The task is to find the share of Si replaced by Ge at which the Young's modulus of Si5SnN8 (Pm) reaches 209.78 GPa, within 3.00 GPa. We answer this with HSE06 calculations in the unnamed plane-wave code. In this workflow the setting can take the values 40, 60, 80 and 100 % and nothing in between.

A first run at 100 % yields 197.18 GPa. With the first result too low and the first setting already at the edge of the range, there is only one direction left to search. Running 60 % next gives 218.35 GPa. Fitting a straight line to the last two runs places the target at about 76 %. We take 80 %, the nearest available setting, which yields 203.71 GPa. Since 60 % and 80 % are neighbours and their results enclose 209.78 GPa without either being within the tolerance, no available setting satisfies the criterion. The closest result, 203.71 GPa, comes from 80 %. A straight line drawn between the two results meets the target at about 72 %.